To find the biaxial strain in the (010) plane at which MgSiN2 (Pna2_1) attains a density of 2.999 g/cm³, within 0.006 g/cm³, we performed a series of MACE-MPA-0 calculations with MACE. Since runs are possible only at -1, 0, +1 and +2 %, the answer is restricted to these values.

Starting at 0 %, we obtain 3.073 g/cm³.

It is known that stretching a crystal usually lowers its density. As the current result was too high, this pointed to +1 % as the next setting, and the run there gave 3.035 g/cm³.

Drawing a straight line through the last two points suggests that the target is reached at roughly +1.9 %. At the nearest available setting, +2 %, the calculation yields 2.997 g/cm³.

This value lies within the tolerance, so the search was complete after three runs.